This search asks which biaxial strain in the (0001) plane gives ZnInNiBi (P3m1) a Fermi velocity of 8.104 ×10⁵ m/s, to within 0.006 ×10⁵ m/s. Each step is an SCAN calculation in VASP 6.6.1. We take the structures as relaxed with PBEsol and do not relax them again. Each candidate setting must come from this list: 0, +0.5, +1 and +1.5 %.

Starting at 0 %, we get 8.219 ×10⁵ m/s. No setting lies past the first one, and that first run gives a value that is too high. The search therefore turns to the remaining side and tries +0.5 %, which produces 8.182 ×10⁵ m/s. A linear estimate from the last two results points to about +1.55 %. We run the closest setting, +1.5 %, and get 8.100 ×10⁵ m/s. That meets the target of 8.104 ×10⁵ m/s within the tolerance, so no further runs are needed.